Problem: among 9 crystals that contain oxygen, find one with a shear modulus within 3 GPa of 22 GPa. Method: SevenNet-0, in SevenNet, calculating one candidate after another. Before the search, we gather the formation energy of each candidate from earlier calculations into a table.

| candidate | structure | formation energy (eV/atom) |
|---|---|---|
| SiPbO4 | F-43m | -1.593 |
| Sr3MgO4 | P4/mmm | -2.590 |
| K2NbBiO6 | P4/mmm | -1.780 |
| Cu5HgSbO6 | P-31c | -0.636 |
| Sr3Ru2SnO9 | P4/mmm | -1.913 |
| Ba3ZrSn2O9 | P4/mmm | -2.583 |
| HfTaRu2O8 | C2/m | -2.091 |
| LaScAlBiO6 | R3 | -2.702 |
| HfO2 | rutile | -3.568 |

Earlier calculations on crystals that contain oxygen show that the shear modulus mostly decreases as the formation energy increases. This rule, which we apply only to crystals that contain oxygen, guides the choice.

We start with Ba3ZrSn2O9. The calculation gives 84 GPa. This is too high, so we turn to a crystal with a higher formation energy: Cu5HgSbO6, with -0.636 eV/atom. It gives 20 GPa. Since this crystal meets the target, the search is finished after two runs.